This search covers 11 crystals that contain ruthenium. The aim is a volume per atom of 13.230 Å³, within 0.200 Å³, calculated with CHGNet 0.3.0 in the chgnet package, one crystal after another. Each candidate comes with a known mean atomic mass, as follows:

\begin{tabular}{lrr}
\hline
candidate & structure & mean atomic mass (u) \\
\hline
IrRu & R-3m & 146.64 \\
KRuSn2O6 & P4/mmm & 47.36 \\
Al3CoCuRu & Amm2 & 50.75 \\
Rh3Ru7 & P-6m2 & 101.62 \\
BaRu2As2 & I4/mmm & 97.86 \\
IrRu4 & P-3m1 & 119.30 \\
Ni3RuSi4 & Pm & 48.69 \\
ZrRuN2 & R-3m & 55.08 \\
RuSi & P2\_13 & 64.58 \\
Ni3Ru & Pmmn & 69.29 \\
CeRuPO & P4/nmm & 72.04 \\
\hline
\end{tabular}

Within crystals that contain ruthenium, earlier results show that a higher mean atomic mass mostly means a larger volume per atom. The search relies on this rule for these crystals only.

1. We begin the search at IrRu, which yields 14.238 Å³.
2. That is too high, so we move to a crystal with a lower mean atomic mass: IrRu4, at 119.30 u. It gives 14.072 Å³.
3. The result lies above the target. Next is Rh3Ru7, whose mean atomic mass is lower (101.62 u), and it yields 14.022 Å³.
4. Too high. We pick BaRu2As2 with a lower mean atomic mass of 97.86 u and obtain 21.921 Å³.
5. BaRu2As2 breaks the expected trend and moves the value away from the target. We note that the mean atomic mass is not everything and continue. Since the value is too high, we try KRuSn2O6, which has a lower mean atomic mass (47.36 u). Result: 13.288 Å³.

This crystal is the one the search looks for, so it stops here.